Among 10 crystals of three elements, we look for one with a maximum zone-centre phonon frequency without LO shift of 349.5 cm⁻¹ ± 30.0 cm⁻¹. Candidates are calculated one by one with PBE+D3 in Quantum ESPRESSO.

Known mean nearest-neighbour distances of the candidates, from earlier calculations:

```
candidate     structure  mean nearest-neighbour distance (Å)
Ca3AsN            Pm-3m                                 2.55
Al2SbAs            P3m1                                 2.53
Ca3PN             Pm-3m                                 2.53
Ca3BiN            Pm-3m                                 2.63
SrCuSb     half-Heusler                                 2.91
CaHBr            P4/nmm                                 2.54
B4P3N             P-43m                                 1.79
Al4P3N            P-43m                                 2.13
BC2N               Pmm2                                 1.55
Ge2CO2            I-4m2                                 1.85
```

For crystals of three elements, a larger mean nearest-neighbour distance has mostly gone with a lower maximum zone-centre phonon frequency without LO shift in earlier results, and the choice follows this.

1. For B4P3N, the first candidate, the maximum zone-centre phonon frequency without LO shift is 871.9 cm⁻¹.
2. Since the value is too high, the next candidate has a larger mean nearest-neighbour distance: Al2SbAs, with 2.53 Å. Result: 352.1 cm⁻¹.

The search is over: this is the crystal sought. Total: two runs.